The aim is to find the thickness of a hydrogen-capped film with (110) faces at which GeSn (zinc blende) has a minimum direct gap of 1.8 eV to within 0.1 eV. Each run is an AM05 calculation in SIESTA. Before these calculations, the structures were relaxed with PBE. No settings other than 4.4, 6.6, 8.8 and 11 Å can be run.

We start at 8.8 Å and obtain 0.6 eV. The value is too low, but a single point gives no direction. At 4.4 Å the result is 1.8 eV. That matches the target of 1.8 eV within the tolerance, and the search stops here.